Search over pressure for the lattice parameter c of Hf2TiMoN4 (P4mm)

Search over pressure for Hf2TiMoN4 (P4mm). Target lattice parameter c: 8.78 Å ± 0.01 Å. Method r2SCAN, program VASP 6.6.1. Only 0, 3, 6 and 9 GPa are open for calculation.

The starting run, at 0 GPa, yields 8.86 Å. As pressure usually shortens the lattice parameters, a value that is too high calls for a step toward 6 GPa. That run gives 8.78 Å. This result is close enough to 8.78 Å, and the search ends.